Which of 11 crystals that contain indium has a formation energy of -0.981 eV/atom, within 0.040 eV/atom? We calculate the formation energy for one candidate at a time, with HSE06 in VASP. For each candidate, earlier calculations provide the mean nearest-neighbour distance. We list these values below.

| candidate | structure | mean nearest-neighbour distance (Å) |
|---|---|---|
| Ga3InSb4 | P-43m | 2.6885 |
| In3As2P | I-4m2 | 2.6040 |
| LiInS2 | R-3m | 2.6374 |
| Sc2GaInN4 | P4mm | 2.1591 |
| Na2InH4BrO4 | P4/nmm | 1.4265 |
| GaInP2 | P3m1 | 2.4144 |
| GaInAg2O4 | P2/m | 2.0486 |
| AgInTe2 | I-42d | 2.8103 |
| InCdSbTe | R3m | 2.8217 |
| In2Cu2Te3S | C2 | 2.4849 |
| InCdBiTe | R3m | 2.8776 |

Earlier data on crystals that contain indium show a trend. Those with a larger mean nearest-neighbour distance mostly also have a higher formation energy. We let this trend guide the search.

Candidate one is InCdBiTe. The calculation gives -0.306 eV/atom. Above the target. Next comes Sc2GaInN4, with a smaller mean nearest-neighbour distance of 2.1591 Å. It gives -0.975 eV/atom. So this crystal is the one we want. The search ends.